## Selection of crystals of two elements by effective hole mass

Calculations with r2SCAN+rVV10 in VASP are used to search 11 crystals of two elements for an effective hole mass of 1.45 mₑ, within 0.09 mₑ. One candidate is calculated at a time. Prior to these calculations, all structures were relaxed with HSE06+D3. The candidates and their minimum direct gap, as obtained in earlier calculations, are listed in the table below.

| candidate | minimum direct gap (eV) |
|---|---|
| WS2 (P6_3/mmc) | 2.0 |
| SiS2 (P2_1/c) | 3.8 |
| GaS (R-3m) | 2.1 |
| Se2C (Pnma) | 2.8 |
| Te2C (Pnma) | 1.4 |
| H3C5 (P2_1/c) | 2.7 |
| SnS2 (P2_1/c) | 2.4 |
| CS14 (R-3m) | 2.9 |
| CO2 (Pnma) | 7.2 |
| CS2 (Pnma) | 3.6 |
| Sb2S3 (Pnma) | 1.6 |

Within crystals of two elements, earlier results show a larger effective hole mass for most of those with a larger minimum direct gap. This serves as a guide in choosing among the candidates.

A first calculation, for CS2, gives 2.21 mₑ.

To lower the result, the next crystal has a smaller minimum direct gap: SnS2, at 2.4 eV. Its calculation gives 0.78 mₑ.

The linear estimate based on the last two results corresponds to a minimum direct gap of approximately 3.0 eV. The next candidate is therefore CS14, with 2.9 eV, which gives 2.97 mₑ.

A linear estimate from the last two results places the target near a minimum direct gap of 2.6 eV. The closest remaining candidate is H3C5, at 2.7 eV. Its result is 1.49 mₑ.

This crystal matches the target of 1.45 mₑ within the tolerance. The search ends after four runs.